The aim is to find the thickness of a film with (001) faces at which TiPtSi (Pnma) has a surface energy of 2.034 J/m², to within 0.010 J/m². The runs use PBE in GPAW 26.7.0. The choice is limited to 3.7, 7.4, 11.1 and 14.8 Å. Settings in between can't be run.

A first run at 7.4 Å comes out at 2.202 J/m².
That is too high. One run alone does not tell which way to go, so the next is at 14.8 Å. It gives 2.254 J/m².
Since the last step led away from the target, the next run is at 3.7 Å, on the opposite side. It gives 2.038 J/m².
That is within the tolerance, so the search stops here.